Selecting one of the crystals of space group P2_1/m by its band gap

One at a time, candidates from 12 crystals of space group P2_1/m are calculated with rev-vdW-DF2 in VASP, until one shows a band gap of 3.06 eV within 0.10 eV.

The table below lists the mean nearest-neighbour distance of every candidate, taken from earlier calculations.

```json
[
  {"candidate": "ReMoTe4", "mean nearest-neighbour distance (Å)": 2.715},
  {"candidate": "SbAsS2I2", "mean nearest-neighbour distance (Å)": 2.625},
  {"candidate": "Ge3SO6", "mean nearest-neighbour distance (Å)": 1.724},
  {"candidate": "Ge4Sb3Br3", "mean nearest-neighbour distance (Å)": 2.674},
  {"candidate": "PtSnSe4", "mean nearest-neighbour distance (Å)": 2.594},
  {"candidate": "Ge3SnSe4", "mean nearest-neighbour distance (Å)": 2.668},
  {"candidate": "MoTeO6", "mean nearest-neighbour distance (Å)": 1.837},
  {"candidate": "PdSeO3", "mean nearest-neighbour distance (Å)": 1.810},
  {"candidate": "HfTeS", "mean nearest-neighbour distance (Å)": 2.647},
  {"candidate": "PbSeO3", "mean nearest-neighbour distance (Å)": 1.892},
  {"candidate": "ZrPtSe4", "mean nearest-neighbour distance (Å)": 2.585},
  {"candidate": "Sn2PbO3", "mean nearest-neighbour distance (Å)": 2.198}
]
```

Earlier results for crystals of space group P2_1/m show that those with a larger mean nearest-neighbour distance mostly have a smaller band gap. This guides the choice of the next candidate.

The calculation for HfTeS, the first candidate, gives 0.00 eV. To bring the value up, a crystal with a smaller mean nearest-neighbour distance is chosen: Ge3SO6, at 1.724 Å. It gives 3.00 eV. With this result the target is met, and the search among the crystals is complete.